**Search among crystals that contain tungsten for a target maximum zone-centre phonon frequency without LO shift**

The search covers 10 crystals that contain tungsten. Maximum zone-centre phonon frequency without LO shift is calculated successively with PET-OMat-S in UPET until a value within 30 cm⁻¹ of 809 cm⁻¹ is found.

Earlier calculations give the following mean nearest-neighbour distance for each candidate.

```
candidate	mean nearest-neighbour distance (Å)
FeW3 (Fm-3m)	2.68
Ir2RuWO8 (Cmmm)	1.98
NbCrW2P2 (P4mm)	2.54
Ni7W (Fm-3m)	2.52
Hf2WSiO8 (R3m)	1.81
TiAl6W (P4/mmm)	2.70
TiNi2WSi4 (P2/m)	2.41
WB4 (Immm)	1.88
Co3Ni3W2 (Pmmm)	2.52
Cu2PtW (P4/mmm)	2.67
```

Trend used for selection, valid for crystals that contain tungsten: a larger mean nearest-neighbour distance usually goes with a lower maximum zone-centre phonon frequency without LO shift, according to earlier results. The first candidate is FeW3. Its maximum zone-centre phonon frequency without LO shift is 193 cm⁻¹. The result falls short of the target. The next choice, Ir2RuWO8, has a smaller mean nearest-neighbour distance of 1.98 Å and gives 833 cm⁻¹. The result matches 809 cm⁻¹, so this crystal is the one sought. The search ends after two runs.